**Finding the pressure that gives Mo (bcc) a target elastic constant C44**

The task was to determine at which pressure Mo (bcc) has an elastic constant C44 of 109 GPa to within 1 GPa. I answered it with PBEsol runs in Quantum ESPRESSO. Only the settings 0, 2.5, 5 and 7.5 GPa are open to me for calculations.

Starting point: 5 GPa, result 112 GPa. The value is above the target. To find the direction, I tried 0 GPa, which gave 106 GPa. From a straight line through the last two runs I expected the target near 2.5 GPa. The run at 2.5 GPa, the nearest setting, gave 109 GPa. At 2.5 GPa I obtained 109 GPa, which meets the target. In total I needed three runs.